# Finding a crystal of the right electronic permittivity among crystals of three elements

We search 13 crystals of three elements for an electronic permittivity of 6.12, within 0.20, calculating one candidate at a time with LDA in Quantum ESPRESSO 7.5. The geometries were taken from an earlier relaxation with PBEsol, a method different from the one used here.

The following table gives the minimum direct gap of every candidate, as found in earlier calculations.

```
candidate	minimum direct gap (eV)
HfSnO4 (P-4m2)	1.984
ScGaN2 (P3m1)	2.314
YClO (P4/nmm)	4.814
ZrHfO4 (P-4m2)	4.324
ScB3N4 (P3m1)	1.815
Ca3AsCl3 (Pm-3m)	1.563
YAuO2 (P6_3/mmc)	2.584
RbNbO3 (Amm2)	2.935
CaBe2N2 (P-3m1)	2.809
Al4AsP3 (P-4m2)	1.368
RbAlO2 (Fd-3m)	3.255
Li3ClO (Pm-3m)	4.650
LaYO3 (P3m1)	4.316
```

For crystals of three elements, earlier results indicate that the minimum direct gap and the electronic permittivity mostly move in opposite directions, with a larger minimum direct gap going with a lower electronic permittivity. We let this guide the search.

Beginning with ScB3N4, we find an electronic permittivity of 7.16. That is too high, so the next candidate should have a larger minimum direct gap: YAuO2, with 2.584 eV, which gives 5.70. The linear estimate from the last two results is a minimum direct gap of roughly 2.363 eV. Among those left, ScGaN2, at 2.314 eV, is nearest, and its calculation gives 6.61. After three runs, the search stops without finding the crystal it was meant to find. The rule behind the search and the values obtained so far place the wanted minimum direct gap between 2.314 eV and 2.584 eV, but no remaining candidate has a minimum direct gap in that range. Of the crystals computed, YAuO2 came closest, with 5.70.